# Screening crystals that contain niobium for a specified mean nearest-neighbour distance

For 8 crystals that contain niobium, the aim was to find one with a mean nearest-neighbour distance of 2.194 Å, within 0.020 Å. The mean nearest-neighbour distance was obtained one candidate at a time, with PBE in GPAW 26.7.0.

Known values of the mean atomic mass for all candidates are listed below.

<table>
<tr><th>candidate</th><th>mean atomic mass (u)</th></tr>
<tr><td>CaNbFePbO6 (F-43m)</td><td>49.20</td></tr>
<tr><td>Ti3Ta2NbC6 (C2/m)</td><td>55.87</td></tr>
<tr><td>NbV2In (Ama2)</td><td>77.40</td></tr>
<tr><td>TiNb5N6 (Cmmm)</td><td>49.70</td></tr>
<tr><td>NbAlNiCu (P4mm)</td><td>60.53</td></tr>
<tr><td>TiTaNbC3 (I4mm)</td><td>59.63</td></tr>
<tr><td>NaLiNbSbS6 (R3)</td><td>43.70</td></tr>
<tr><td>NbVW2O8 (Cmm2)</td><td>53.29</td></tr>
</table>

The candidates were chosen with the help of earlier results for crystals that contain niobium, in which a higher mean atomic mass mostly goes together with a larger mean nearest-neighbour distance.

The search was started with TiNb5N6, which gave 2.168 Å.

Too low a result was obtained, and the next candidate, NbVW2O8, was picked for its higher mean atomic mass of 53.29 u. Its result is 1.964 Å.

For NbVW2O8, the result went the wrong way, which shows that the mean atomic mass does not decide everything. The search was continued from there. To bring the result up, NbAlNiCu was taken next, as its mean atomic mass of 60.53 u is higher. It gave 2.554 Å.

A linear estimate from the last two results places the target at a mean atomic mass of about 56.11 u. The nearest remaining candidate is Ti3Ta2NbC6, at 55.87 u, which gave 2.192 Å.

This agrees with the target of 2.194 Å within the tolerance, and the search was concluded with this crystal. In total, four runs were made.